Searching crystals that contain silicon for a given density

The task: find, among 13 crystals that contain silicon, a crystal whose density is 5.95 g/cm³ within 0.20 g/cm³. We run LDA in GPAW 26.7.0, one candidate at a time.

The mean atomic mass of each candidate is already known and listed here.

\begin{tabular}{lrr}
\hline
candidate & structure & mean atomic mass (u) \\
\hline
ZrSiC2 & Cm & 35.83 \\
Mo2Si3Ge & Aem2 & 58.13 \\
SiSe2 & rutile & 62.01 \\
Ta6Si2Ge & P-62m & 134.94 \\
CaAlSiH & P3m1 & 24.04 \\
SiPbC2 & P-6m2 & 64.83 \\
SiB4 & R-3m & 14.27 \\
SiO2 & fluorite & 20.03 \\
AgSiB & P6\_3/mmc & 48.92 \\
Ti3VSi2Ge2 & Pmmm & 49.50 \\
ZrNbSiGe & Pmm2 & 71.21 \\
TaMoSi3Ge & P4mm & 72.30 \\
HfTiSi2 & P4/mmm & 70.63 \\
\hline
\end{tabular}

Among crystals that contain silicon, a higher mean atomic mass has mostly gone with a higher density in earlier results. That guides which candidate we try.

First up is ZrNbSiGe, which gives 7.08 g/cm³. Too high, which points to a lower mean atomic mass. Mo2Si3Ge, at 58.13 u, gives 7.18 g/cm³. Mo2Si3Ge broke the pattern and moved away from the target. Mean atomic mass is only a guide, and we continue the search. Since that is too high, we choose AgSiB, with a lower mean atomic mass of 48.92 u, and obtain 6.06 g/cm³. That is close enough to 5.95 g/cm³. This crystal is the answer, and the search took three runs.